### Debye temperature across crystals that contain mercury

Search among 9 crystals that contain mercury for one with a Debye temperature of 218.27 K, with a tolerance of 3.00 K. The Debye temperature of each candidate is calculated in turn, with PET-MAD-S 1.6 in UPET 0.3.1. The mean atomic mass of each candidate is already known and is listed below.

| candidate | structure | mean atomic mass (u) |
|---|---|---|
| MgHg2Te2Se | P3m1 | 126.6 |
| CuAgHgSnSe4 | I-4 | 100.8 |
| ZnHgS2 | P6_3mc | 82.5 |
| Sr2HgPt | R3m | 142.7 |
| Cd5HgTeSe5 | Cm | 107.1 |
| HgCdTe2 | Pmn2_1 | 142.1 |
| Ga2InHg3C3 | P-62m | 99.1 |
| Mg2Hg2TeSe3 | P3m1 | 101.8 |
| Cd4HgTe4Se | P1 | 124.0 |

Earlier results for crystals that contain mercury show that those with a higher mean atomic mass mostly have a lower Debye temperature. This guides the choice among the candidates.

Starting with HgCdTe2, the result is 144.77 K. Below target, so the next pick is Mg2Hg2TeSe3, whose mean atomic mass, 101.8 u, is lower. Result: 166.62 K. Too low. Next is ZnHgS2, which has a lower mean atomic mass (82.5 u), giving 216.75 K. Close enough to 218.27 K. This crystal is the one, found after three runs.